The exercise asked which of 12 crystals of four elements had an elastic constant C11 of 57.78 GPa, within 4.00 GPa. The elastic constant C11 was calculated with SG4 in VASP, one candidate at a time.

Earlier calculations had given the formation energy for every candidate. These values are collected in the following table.

| candidate | structure | formation energy (eV/atom) |
|---|---|---|
| Ba2HfSe2S2 | I4/mmm | -1.89 |
| Ga3CuP2Se2 | P-4m2 | -0.39 |
| Al4GaSb2As3 | I-4m2 | -0.21 |
| In4GeSb2Te | I-42m | -0.03 |
| Zn2GaAgTe4 | I-42m | -0.27 |
| GaAgHg2Te4 | I-42m | -0.15 |
| Al4GaAs3P2 | I-4m2 | -0.38 |
| Ga3CuP2S2 | P-4m2 | -0.45 |
| Al4GaAs3N2 | I-4m2 | -0.34 |
| InCdAsTe | R3m | -0.20 |
| Ga3CuP2Te2 | P-4m2 | -0.25 |
| GaHgSbTe | R3m | -0.09 |

Among crystals of four elements, earlier results showed that the elastic constant C11 was mostly lower where the formation energy was higher. The search followed this trend. The search started with Ga3CuP2Se2. Its elastic constant C11 was 137.91 GPa. Since the last result was too high, a candidate with a higher formation energy was taken. For In4GeSb2Te (-0.03 eV/atom), 58.92 GPa was obtained. At 58.92 GPa, the result for In4GeSb2Te met the target, and two runs had been needed in all.